Here we search for a defect formation energy of -0.62 eV, within 0.10 eV, among 11 boron vacancies in crystals that contain boron. Candidates are calculated one at a time with PET-OMAD-S in UPET. We start from the outward shift of the neighbours of each candidate, which earlier calculations provide. The values are collected below.

| candidate | crystal structure | defect | mean outward shift of neighbours (Å) |
|---|---|---|---|
| ScTaB4 | Pmmm | B vacancy (site 2 of 2), cell of 23 atoms | 0.06 |
| GaB2As2N | P3m1 | B vacancy (next to 1 N), cell of 53 atoms | 0.20 |
| AlRe2B2 | Cmmm | B vacancy, cell of 24 atoms | -0.13 |
| LaB6 | Pm-3m | B vacancy, cell of 27 atoms | 0.04 |
| OsB2 | Pmmn | B vacancy, cell of 23 atoms | -0.07 |
| Ti2TaNbB8 | Pmmm | B vacancy (site 2 of 2), cell of 23 atoms | 0.01 |
| CaRh2B2 | Fddd | B vacancy, cell of 29 atoms | -0.03 |
| Re7B3 | P6_3mc | B vacancy, cell of 39 atoms | -0.05 |
| AlBSb2 | R3m | B vacancy, cell of 27 atoms | -0.22 |
| WB | Cmcm | B vacancy, cell of 27 atoms | -0.02 |
| B | R-3m | B vacancy (7-fold site), cell of 47 atoms | 0.02 |

Earlier results tell us something useful here: among boron vacancies in crystals that contain boron, the defect formation energy is mostly higher when the outward shift of the neighbours is larger. The choice of candidates follows this trend. Our first run is for the B vacancy in OsB2, which gives 1.50 eV. We need a lower result, which points to a smaller outward shift of the neighbours. The B vacancy in AlBSb2, with -0.22 Å, gives -1.19 eV. We need a higher result, which points to a larger outward shift of the neighbours. The B vacancy in AlRe2B2, with -0.13 Å, gives -0.68 eV. This is within the tolerance, so this crystal is the one we were looking for.